Screening films that contain phosphorus by electron affinity

Among 12 films that contain phosphorus, we look for an electron affinity of 4.45 eV within 0.06 eV, computing each candidate with PBE in VASP 6.6.1. We take the band gap of each candidate from earlier calculations and collect it in the table below.

| candidate | crystal structure | film | band gap (eV) |
|---|---|---|---|
| Al5Ga5In5As9P6(010) | – | 10 Å, P at the surface | 0.827 |
| AlB2P3(11-20) | P3m1 | 6.8 Å | 0.695 |
| Al3GaPN3(11-20) | P3m1 | 8.3 Å | 0.648 |
| In4P3N(11-20) | R3m | 6.1 Å | 0.591 |
| Al3Ga2AsP4(11-20) | R3m | 3.9 Å | 2.034 |
| Al4SbAsP2(010) | Cm | 4.1 Å | 1.964 |
| GaP(11-20) | R-3m | 5.8 Å | 0.175 |
| AlGa3BP5(100) | – | 9 Å, B at the surface | 0.884 |
| Al3B3PN5(11-20) | – | 9 Å, P at the surface | 1.734 |
| Al2PN(11-20) | P3m1 | 3.5 Å | 2.632 |
| Al5B5P2N8(11-20) | – | 7 Å, P at the surface | 1.687 |
| Mg3P2(111) | Pn-3m | 3.5 Å | 1.167 |

Among films that contain phosphorus, a larger band gap has mostly gone together with a smaller electron affinity in earlier results, and the search makes use of this.

For Al3GaPN3(11-20), the first candidate, we obtain an electron affinity of 3.92 eV. This is too low, so we take a crystal with a smaller band gap next: GaP(11-20), whose band gap is 0.175 eV. It gives 4.78 eV. A linear estimate from the last two results places the target near a band gap of 0.356 eV. We take In4P3N(11-20), the closest remaining candidate at 0.591 eV, and obtain 4.45 eV. That is within the tolerance, so the search has found its crystal.